## The density of crystals of space group C2/m that contain oxygen: selecting a candidate with a desired value

Which of 10 crystals of space group C2/m that contain oxygen has a density of 6.57 g/cm³, to within 0.09 g/cm³? To answer this, the density is calculated with PET-OMAD-S in UPET for one candidate at a time.

The table below gives the mean atomic mass of every candidate, which is known in advance.

| candidate | mean atomic mass (u) |
|---|---|
| SiSn3O8 | 42.7 |
| SiGe3O8 | 31.2 |
| Ba2LaNbO6 | 60.2 |
| Pb2SO5 | 65.8 |
| TiO2 | 26.6 |
| V2Cd2O7 | 39.9 |
| ZrHfO4 | 55.6 |
| Co2PdPtO4 | 60.4 |
| AlCu3Rh2O6 | 43.3 |
| NaCo2CuO4 | 33.5 |

Among crystals of space group C2/m that contain oxygen, a higher mean atomic mass has in earlier results mostly gone together with a higher density. The search draws on this tendency.

1. The first calculation, for SiGe3O8, gives a density of 5.75 g/cm³.
2. The result lies below the target. A candidate with a higher mean atomic mass is therefore selected, namely V2Cd2O7, at 39.9 u, and its calculation yields 4.74 g/cm³.
3. With V2Cd2O7, the result moves away from the target, in contrast to what the rule of thumb suggests. Since the mean atomic mass is clearly not decisive by itself, the search is continued. Since the value falls short of the target, the next candidate should have a higher mean atomic mass. The choice falls on ZrHfO4 (55.6 u), which gives 6.61 g/cm³.

Accordingly, this is the crystal that was looked for, and no further candidates need be examined.